Candidates: 14 crystals that contain lead. Target formation energy: -1.06 eV/atom, within 0.10 eV/atom. Method: r2SCAN+rVV10 in the unnamed plane-wave code, one candidate at a time.

Below, each candidate appears with its known mean atomic mass.

| candidate | structure | mean atomic mass (u) |
|---|---|---|
| Pb2TeS | Pmmm | 143.5 |
| Pb2TeSe | Pmmm | 155.2 |
| CdHgSn2PbS5 | I4mm | 91.8 |
| ZnSnPbSe4 | I-4 | 101.0 |
| ScPbAsI2 | P-6m2 | 116.2 |
| MgNb2Pb3O9 | P-3m1 | 65.0 |
| BaZr2PbO6 | P4/mmm | 62.3 |
| SiSnPb2O8 | Cmm2 | 57.4 |
| HgPbS2 | I4/mcm | 118.0 |
| CdPbTe2 | R-3m | 143.7 |
| Li2Nb2PbO7 | I4/mmm | 43.2 |
| BaHf2PbO6 | P4/mmm | 79.8 |
| Pb3TeO6 | Cmcm | 84.5 |
| PbO2 | Pbcn | 79.7 |

Earlier results cover crystals that contain lead. In these, the formation energy is mostly higher where the mean atomic mass is higher. The search uses this as a guide. The first candidate is Pb2TeSe. Its formation energy comes out at -0.57 eV/atom. Too high. Pb2TeS, with a lower mean atomic mass of 143.5 u, comes next. It yields -0.57 eV/atom. That is too high. The next candidate has a lower mean atomic mass: HgPbS2, at 118.0 u. It gives -0.38 eV/atom. The result for HgPbS2 moved away from the target. This goes against the rule of thumb. The mean atomic mass alone does not decide the outcome. As the value exceeds the target, a crystal with a lower mean atomic mass is chosen next. This is CdHgSn2PbS5, at 91.8 u, and the result is -0.52 eV/atom. The result exceeds the target. So the search moves to a lower mean atomic mass, picking BaHf2PbO6 (79.8 u). The result is -3.25 eV/atom. Fitting a straight line to the last two points gives a mean atomic mass of about 89.4 u. Pb3TeO6, at 84.5 u, is the nearest match left. It yields -1.12 eV/atom. This crystal fits the requirement. No further candidates are needed.